For AlAs (zinc blende), the biaxial strain in the (111) plane is varied until the c-axis lattice thermal conductivity at 300 K reaches 74.56 W/(m K) within 0.20 W/(m K). Each run is a PBEsol calculation in GPAW. The data set covers -2, -1, +1 and +2 % and no intermediate settings.

A first calculation at +1 % yields 70.03 W/(m K). Too low so far. A single point cannot tell which way the value moves, so another run is made at -1 %, giving 74.03 W/(m K).

That step moved in the right direction without reaching the target. A run at -2 %, further on, gives 74.57 W/(m K). This is within the tolerance, so the search ends here.